At which biaxial strain in the (010) plane does the minimum direct gap of Na2SiO3 (Cmc2_1) reach 4.140 eV, within 0.007 eV? Calculations with PBEsol in VASP 6.6.1 should answer this. The choice is limited to -1, 0, +1 and +2 %. Settings in between can't be run.

The search begins at 0 %, with a result of 4.188 eV. The value is above the target. To see which way the setting acts, we try -1 % and get 4.231 eV. The last two runs, joined by a straight line, point to about +1.1 %. So the next run is at +1 %, the nearest setting available, and it gives 4.140 eV. Good enough. The search is finished.